We search 14 crystals that contain gallium for a volume per atom of 29.5 Å³, within 0.6 Å³. Each candidate is calculated in turn with PET-OMat-S in UPET 0.3.1.

The candidates and their known mean atomic mass are listed here.

| candidate | structure | mean atomic mass (u) |
|---|---|---|
| AlGaAg2S4 | P3m1 | 55 |
| GaIn3Br3 | Pm-3m | 93 |
| Ga2In2BiP3 | Cm | 84 |
| AlGa2N3 | Cm | 35 |
| ZnGa2Te4 | I-4 | 102 |
| Al5Ga3B2As10 | R3m | 56 |
| Al3Ga4InAs8 | Pm | 67 |
| Ga4As3P | Amm2 | 67 |
| Al4Ga4As3P5 | Cm | 48 |
| AlGa3Sb2As2 | Pmm2 | 79 |
| Ga4InSb4P | R3m | 91 |
| GaB2As3 | Imm2 | 53 |
| AlGa2AsN2 | P3m1 | 45 |
| Al2Ga2SbAs2P | C2 | 62 |

In earlier results for crystals that contain gallium, mean atomic mass and volume per atom mostly rise together. We pick candidates with this in mind.

AlGa3Sb2As2 is calculated first. The volume per atom is 26.8 Å³.

To bring the value up, a crystal with a higher mean atomic mass is chosen. This is Ga4InSb4P (91 u), which gives 29.4 Å³.

This meets the target of 29.5 Å³. The search ends here.